This run series determines the share of Y replaced by Sc at which the lattice parameter a of Cs2YAsSe (P-6m2) reaches 4.5233 Å, within 0.0100 Å. Each run is a PBEsol calculation in VASP. Calculations are restricted to the settings 0, 33.3, 66.7 and 100 %.

At 66.7 %, the first run gives 4.5881 Å.

This value is too high. A single run does not show which direction lowers it. A second run is therefore made at 100 %. It gives 4.5221 Å. This meets the tolerance. The workflow ends the search.